This search runs through 11 crystals of space group C2/m, one calculation at a time, until one has a band gap of 6.128 eV, within 0.200 eV. All calculations use G0W0@PBEsol in VASP 6.6.1. The crystal structures used here had been relaxed beforehand with a different method, r2SCAN. The following table shows the mean atomic mass of each candidate, a property available before the search begins.

```
candidate,mean atomic mass (u)
Sc2AlIn3N6,45.45
InCu7O4,51.97
YAl3O6,26.58
C,12.01
YGa3Cu4O8,42.52
Si3GeO8,23.74
Y3GaCu4O8,44.91
AlGa2Ag3O6,48.84
TlCu7O4,59.43
Si,28.09
Y2Ti2O7,35.05
```

The choice of candidates is guided by what earlier results show for crystals of space group C2/m: a higher mean atomic mass usually comes with a smaller band gap.

1. Starting with YAl3O6, we find a band gap of 6.826 eV.
2. Too high, so we move to a higher mean atomic mass. The choice is Y2Ti2O7, whose mean atomic mass is 35.05 u, and its result is 6.128 eV.

Y2Ti2O7 meets the target with 6.128 eV, after two runs.